Find one of 9 crystals that contain caesium whose band gap is 2.2 eV, within 0.2 eV. You compute the candidates one after another using HSE06@PBE in GPAW. Before these calculations, another method, r2SCAN, relaxed the structures.

For each candidate you already know the mean atomic mass, as listed here.

```json
[
  {"candidate": "Cs2AgBiI2Br4 (I4/mmm)", "mean atomic mass (u)": 116},
  {"candidate": "CsNaSe (half-Heusler)", "mean atomic mass (u)": 78},
  {"candidate": "Cs2SiF6 (Fm-3m)", "mean atomic mass (u)": 45},
  {"candidate": "CsRbAl2As2O7 (Imm2)", "mean atomic mass (u)": 41},
  {"candidate": "CsKTl2O2 (P-1)", "mean atomic mass (u)": 102},
  {"candidate": "CsKPO3F (Pnma)", "mean atomic mass (u)": 39},
  {"candidate": "CsLuCdS3 (Cmcm)", "mean atomic mass (u)": 86},
  {"candidate": "CsK2NaCl4 (Amm2)", "mean atomic mass (u)": 47},
  {"candidate": "Cs2Se3 (Cmc2_1)", "mean atomic mass (u)": 101}
]
```

Earlier results for crystals that contain caesium show that a higher mean atomic mass mostly goes with a smaller band gap. We use this to choose the next candidate.

First you compute CsLuCdS3 and get 3.7 eV.

To bring the value down, you take CsKTl2O2, with a higher mean atomic mass (102 u), and obtain 2.1 eV.

The value is close enough to 2.2 eV, so this crystal is the answer.